Searching among crystals with the zinc-blende structure for a given minimum direct gap

Our task is to find, among 11 crystals with the zinc-blende structure, a crystal whose minimum direct gap is 1.912 eV, within 0.100 eV. Each candidate is calculated in turn with B3LYP, using PySCF. Before these calculations, the structures were relaxed with a different method, PBEsol.

We start from the mean atomic mass of the candidates, known in advance and given in the following table.

\begin{tabular}{lr}
\hline
candidate & mean atomic mass (u) \\
\hline
CdS & 72.2 \\
ZnSe & 72.2 \\
CuCl & 49.5 \\
LiCl & 21.2 \\
ZnS & 48.7 \\
AlP & 29.0 \\
AlSb & 74.4 \\
GaN & 41.9 \\
GaP & 50.3 \\
CuBr & 71.7 \\
ZnO & 40.7 \\
\hline
\end{tabular}

Earlier results for crystals with the zinc-blende structure show that those with a higher mean atomic mass mostly have a smaller minimum direct gap. We use this to guide the choice. The search opens with CuCl. Its minimum direct gap is 2.346 eV. Too high, then, and so the next candidate should have a higher mean atomic mass. We take GaP (50.3 u) and find 3.051 eV. The value for GaP lies further from the target, which the rule of thumb did not predict. So the mean atomic mass is not all that matters, and we go on. Since we are above the target, we choose a crystal with a higher mean atomic mass. CuBr, at 71.7 u, gives 1.876 eV. That is close enough to the target of 1.912 eV, so this crystal is our answer.